**Search for a given refractive index among crystals of three elements**

Among 14 crystals of three elements, the one sought has a refractive index of 1.679, allowing 0.050. Its refractive index is obtained candidate by candidate with PBE in Quantum ESPRESSO 7.5. The table lists the minimum direct gap for each candidate, known from earlier calculations.

```
candidate         structure  minimum direct gap (eV)
Si5SnC6                P3m1                     2.41
TaTl3Se4              I-43m                     2.26
CaBi2O4                 R3m                     2.17
Ca3PCl3               Pm-3m                     1.85
CsNaTe               P4/nmm                     2.05
CsHgF3     cubic perovskite                     2.37
CaTiO3                 Amm2                     3.05
KBrO3                   R3m                     3.84
SiGe3O8                  C2                     3.65
B2TeS2               I4_1md                     1.81
B3PN2                 I-4m2                     1.66
Li2HfF6               P-31m                     7.75
Sr3CdF8               Pm-3m                     4.86
SnCO4                   I-4                     3.24
```

Earlier results for crystals of three elements show that those with a larger minimum direct gap mostly have a lower refractive index. This guides the choice among the candidates.

1. Sr3CdF8 comes first. Its refractive index is 1.535.
2. The value is below the target. A candidate with a smaller minimum direct gap, KBrO3 at 3.84 eV, gives 1.655.

This is the crystal the search was looking for, found after two runs.